For TiO2 (Pbcn), we look for the strain along [001] under uniaxial stress that brings the transverse strain to −0.140 %, within 0.030 %. Each setting is calculated with LDA, using VASP. Possible runs are restricted to the settings -1, -0.5, +0.5 and +1 %.

Starting at −0.5 %, the value comes out as 0.165 %. Current value: too high. Because a crystal that is stretched in one direction usually shrinks across it, the search moves toward +1 %. Result: −0.320 %. Drawing a straight line through the last two points puts the target near +0.44 %. We run at +0.5 %, the closest setting, and get −0.160 %. This meets the target: at +0.5 % the value is −0.160 %. The search took three runs.